Looking for the right formation energy among crystals of space group P-6m2 that contain chlorine

Using PBEsol in Quantum ESPRESSO 7.5, we look for a crystal with a formation energy of -0.314 eV/atom, within 0.060 eV/atom, among 12 crystals of space group P-6m2 that contain chlorine. The candidates are calculated one by one. From earlier calculations we already know the volume per atom of every candidate. Here they are:

| candidate | volume per atom (Å³) |
|---|---|
| Sr2TlAsCl2 | 31.0 |
| V4AsC2Cl | 11.7 |
| Co4AsC2Cl | 10.6 |
| LiTaNCl | 13.2 |
| ScV2N2Cl | 11.9 |
| Cs3BrCl2 | 42.3 |
| LiNbNCl | 13.1 |
| KSr2AsCl2 | 30.7 |
| Mg2MoN2Cl | 13.0 |
| Cd2AsCl | 23.4 |
| NaSr2AsCl2 | 28.8 |
| Ba2TlPCl2 | 33.5 |

For crystals of space group P-6m2 that contain chlorine, a larger volume per atom mostly goes with a lower formation energy, according to earlier results. This helps us decide which candidate to try. The first candidate is Sr2TlAsCl2, and its formation energy comes out as -1.389 eV/atom. Since we are below the target, we move to a smaller volume per atom and try LiTaNCl, with a volume per atom of 13.2 Å³. This gives -0.817 eV/atom. The result is below the target. We therefore pick a crystal with a smaller volume per atom, V4AsC2Cl (11.7 Å³), and get -0.609 eV/atom. That is too low, so the next candidate should have a smaller volume per atom: Co4AsC2Cl, with 10.6 Å³. It gives 0.117 eV/atom. The search ends here without a hit. The rule that guided it, combined with what we computed, points to a volume per atom somewhere from 10.6 Å³ to 11.7 Å³. There is no untried candidate in that interval, so we stop. For the record, the closest result was the one for V4AsC2Cl, at -0.609 eV/atom.